## Which biaxial strain in the (001) plane gives CoNi3Si8 (Pm-3m) the density we want?

For CoNi3Si8 (Pm-3m), the aim is a density of 5.01 g/cm³, within 0.01 g/cm³. The question is what biaxial strain in the (001) plane gets there, and PBEsol calculations in VASP answer it. Here the choice is restricted: a run can be set up at -1.5, -0.75, 0, +0.75 and +1.5 %, but nowhere else.

The first run, at -1.5 %, gives 5.03 g/cm³. It is well established that stretching a crystal usually lowers its density. Given that the current value is too high, 0 % is the natural next choice, and it yields 4.97 g/cm³. Drawing a straight line through the last two results points to roughly -1.00 %. The closest setting on offer, -0.75 %, yields 5.00 g/cm³. That is within the tolerance, so the search ends after three runs.